**Locating a wanted minimum direct gap among crystals of space group P3m1**

The question addressed here is which of 10 crystals of space group P3m1 has a minimum direct gap of 1.43 eV, within 0.06 eV. The minimum direct gap is calculated with rSCAN in GPAW for one candidate at a time. Structural relaxation had been performed earlier with PBEsol, and the resulting crystal structures were used as they were. The search can draw on the mean atomic mass, known for every candidate and set out in the table below.

```
candidate   mean atomic mass (u)
Pb2SeS                    131.36
LaYO3                      55.16
Ga3AlN4                    36.52
YAlN2                      35.98
YScInN3                    48.45
MgZnCd2S4                  55.34
MgZnCd2Te4                103.11
AlIn3AsP3                  67.41
MgZnCd2Se4                 78.80
MgZnCdO3                   41.68
```

For crystals of space group P3m1, earlier results indicate that a higher mean atomic mass mostly comes with a smaller minimum direct gap. This relation is used to direct the search. For the first candidate, MgZnCdO3, the result is 1.69 eV. Since this is too high, a crystal with a higher mean atomic mass is taken next: YScInN3, with a mean atomic mass of 48.45 u, which gives 2.44 eV. With YScInN3, the result moves away from the target rather than towards it, indicating that the mean atomic mass is not the whole story. The search continues with the remaining candidates. With the value too high, the next choice is MgZnCd2Se4, which has a higher mean atomic mass of 78.80 u and gives 1.54 eV. Because the value exceeds the target, MgZnCd2Te4 is tried next, since its mean atomic mass of 103.11 u is higher. It returns 1.52 eV. The result is too high, so a candidate with a higher mean atomic mass is needed, and Pb2SeS, at 131.36 u, gives 1.39 eV. With this result, the crystal in question is identified as the one that was sought, after five runs in total.